To identify the thickness of a film with (110) faces giving a minimum direct gap of 2.576 eV (tolerance 0.050 eV) for InP (zinc blende), we performed HSE06@PBE calculations in GPAW at several settings. The atomic positions and cell parameters used were those obtained from a previous PBEsol relaxation. Runs are available at 4.2, 10.4, 16.6 and 22.8 Å and at no other settings.

Starting at 22.8 Å, we obtain 1.587 eV.
Since the first run was made at an extreme setting and the value obtained was too low, the remaining settings all lie on one side. Of these, 10.4 Å is the next, and it gives 1.815 eV.
The last step went in the right direction but not far enough, so the next run was made further on, at 4.2 Å. It gives 2.564 eV.
With the target of 2.576 eV now matched within the tolerance, the search ends after three runs.